At what biaxial strain in the (001) plane does Sr2HfTiO6 (I4/m) reach a density of 6.571 g/cm³, within 0.009 g/cm³? Calculations with PBEsol in VASP 6.6.1 can answer that, as follows. Only the following settings can be run: -1.5, -1, -0.5 and 0 %.

The first calculation is at -0.5 % and yields 6.597 g/cm³. Here it helps to recall that stretching a crystal usually lowers its density. The value is currently too high, so the next run uses 0 % and gives 6.551 g/cm³. No setting hits the target. The target of 6.571 g/cm³ lies between the results for -0.5 % and 0 %, which are neighbouring settings, but neither result is within tolerance. The closest is 0 %, with 6.551 g/cm³. A straight line between the two results reaches the target at about -0.22 %.